Calculations with MACE-MPA-0, performed in MACE 0.3.16, are used to locate the strain along [001] under uniaxial stress at which CoNiSiGe (Pm) has a volume per atom of 12.67 Å³, within 0.01 Å³. Within this study, a crystal can be computed at -1, 0, +1 and +2 % only.

At −1 %, the starting point, the calculation returns 12.62 Å³. It is well established that stretching a crystal usually gives it more volume. As the current result was too low, the setting 0 % was the sensible next choice, and it returned 12.65 Å³.

The two latest results, joined by a straight line, suggest about +0.7 %. At +1 %, the closest available value, the calculation gives 12.68 Å³. That is close enough to the target of 12.67 Å³, so the search stops after three runs.